The aim was to find, among 9 crystals that contain antimony, a crystal with a minimum direct gap of 3.406 eV within 0.100 eV. Calculations used r2SCAN in VASP 6.6.1, one candidate after another. Before these calculations, the structures were relaxed with PBE. For each candidate, the table gives the known mean atomic mass.

| candidate | structure | mean atomic mass (u) |
|---|---|---|
| Li4TaSbO6 | C2 | 36 |
| AlGa3InSb5 | Imm2 | 96 |
| BaSrSb4O12 | P2/m | 50 |
| MgBiSbSe4 | C2/m | 96 |
| Al3SbAs2 | P3m1 | 59 |
| Li4NbSbO6 | C2 | 28 |
| BiSbTe3 | C2 | 143 |
| AlGa2InSb4 | P-4m2 | 96 |
| TaPb2SbO6 | Fm-3m | 81 |

Earlier results for crystals that contain antimony show that those with a higher mean atomic mass mostly have a smaller minimum direct gap. We used this to guide the choice.

Al3SbAs2 was calculated first. It gives 1.046 eV.

To raise the result, we chose Li4TaSbO6, whose mean atomic mass is lower (36 u). This gives 3.339 eV.

The result lies within the tolerance. This crystal is the one sought for a target of 3.406 eV, found after two runs.